# Dependence of the strain normal to the plane of TiSiO4 (Cmmm) on biaxial strain in the (001) plane, with a search for a set value

The question addressed here is at which biaxial strain in the (001) plane the strain normal to the plane of TiSiO4 (Cmmm) equals 1.5 % to within 0.2 %. Calculations with rigid-ion Morse in LAMMPS 22 Jul 2025 are used to answer it. The available runs are restricted to the settings -2, -1, +1 and +2 %.

At +1 %, the first run yields −0.7 %.

The last value was too low. Because a crystal that is stretched in a plane usually gets thinner across it, the search continued at −2 %, where the value is 1.6 %.

The target of 1.5 % is reached at −2 %, where the result is 1.6 %, after two runs.

From interpolation between the runs, exactly 1.5 % corresponds to a setting of about −1.87 %.